# Target minimum direct gap in crystals of space group Pm

Which of 11 crystals of space group Pm has a minimum direct gap of 2.2 eV, within 0.1 eV? The minimum direct gap is calculated with PBEsol in the unnamed plane-wave code, one candidate at a time.

Earlier calculations give the formation energy for each candidate. The values are listed below.

| candidate | formation energy (eV/atom) |
|---|---|
| Mg4ClF7 | -3.22 |
| Al6Sb3As2P | -0.26 |
| Sc4AlGaIn4N10 | -0.84 |
| Si7SnC8 | -0.08 |
| ZrTi2Pb3O9 | -2.42 |
| Ba2SrTi3O9 | -3.24 |
| ZrSn2N4 | -0.33 |
| Si7GeC8 | -0.19 |
| Hf2GeN4 | -1.01 |
| SiGe5N8 | -0.32 |
| Si7PbC8 | 0.04 |

The choice is guided by earlier results. For crystals of space group Pm, a higher formation energy mostly means a smaller minimum direct gap. For the first candidate, Si7SnC8, the minimum direct gap is 1.5 eV. Too low. Next comes Sc4AlGaIn4N10, whose formation energy is lower at -0.84 eV/atom. Its result is 1.7 eV. The last two results, joined by a straight line, suggest a formation energy of about -2.74 eV/atom. Next is ZrTi2Pb3O9, whose formation energy of -2.42 eV/atom comes nearest. It gives 2.2 eV. Its result lies within the tolerance of the target value, 2.2 eV. This crystal is the one sought.